In this exercise, the share of Ga replaced by Gd is varied until the formation energy of Ga2O3 (R-3c) equals -2.78 eV/atom within 0.08 eV/atom. The values are calculated with PBEsol using the unnamed plane-wave code. Calculations are available only at the following settings: 0, 25, 50, 75 and 100 %.

We begin at 100 %, which yields -3.49 eV/atom.

The first run was placed at one end of the range of settings, and its result came out too low. Only settings on one side are left to try, so the search moves to 50 %, which gives -2.73 eV/atom. The result therefore meets the target within the tolerance. In total, two runs were needed.